## A crystal with the wanted maximum zone-centre phonon frequency without LO shift among crystals that contain barium

Among 12 crystals that contain barium, I look for one with a maximum zone-centre phonon frequency without LO shift of 324.70 cm⁻¹, within 20.00 cm⁻¹, calculating one candidate at a time with PBE in GPAW.

We already have the mean nearest-neighbour distance for every candidate from earlier calculations. They are:

| candidate | structure | mean nearest-neighbour distance (Å) |
|---|---|---|
| BaSi | Cmcm | 2.96 |
| BaSe | rock salt | 3.34 |
| BaSrSnPbO6 | I-4 | 2.22 |
| BaLi2Se2 | I4/mmm | 2.76 |
| BaCaSi4 | P-3m1 | 2.68 |
| Ba3ZnP2S | P4/mmm | 2.75 |
| BaZn | CsCl type | 3.56 |
| BaPbAsI | Pmm2 | 3.06 |
| BaCd2SeC | P3m1 | 2.59 |
| BaTiO3 | P4mm | 2.09 |
| BaSb2 | Pa-3 | 2.97 |
| Ba3Te2Se | P-6m2 | 3.46 |

Earlier results for crystals that contain barium show that those with a larger mean nearest-neighbour distance mostly have a lower maximum zone-centre phonon frequency without LO shift, and I use that to guide the choice.

1. I start with BaTiO3, which gives 563.49 cm⁻¹.
2. That is too high, so I take a crystal with a larger mean nearest-neighbour distance next: BaCaSi4, whose mean nearest-neighbour distance is 2.68 Å. It gives 409.01 cm⁻¹.
3. A linear estimate places the target at a mean nearest-neighbour distance near 3.00 Å. Among the remaining crystals, BaSb2 with 2.97 Å is closest. It gives 199.08 cm⁻¹.
4. Going by a straight line through the last two results, the target lies near a mean nearest-neighbour distance of 2.80 Å. The closest remaining candidate is BaLi2Se2, at 2.76 Å, which gives 377.41 cm⁻¹.
5. Since the result lies above the target, I pick BaSi, whose mean nearest-neighbour distance is larger at 2.96 Å. It gives 321.52 cm⁻¹.

That is within the tolerance, so this is the crystal the search was for.